We want the biaxial strain in the (001) plane that brings the minimum direct gap of ZnS (zinc blende) to 2.573 eV, give or take 0.007 eV. Calculations with r2SCAN, run in VASP 6.6.1, are used to find it. Only -0.8, 0, +0.8 and +1.6 % are on offer as run settings.

At -0.8 % the calculation returns 2.720 eV. As the opening run used the end-most setting and the result was too high, the search can only go one way from here. +0.8 % gave 2.643 eV.

By a linear estimate the target sits at about +2.25 %, so the next run is at the nearest available setting, +1.6 %. Result: 2.575 eV. This meets the target of 2.573 eV to within the tolerance, and the search ends.

For the record, every run described above, oldest first:

```
strain (%)	minimum direct gap (eV)
-0.8	2.720
0.8	2.643
1.6	2.575
```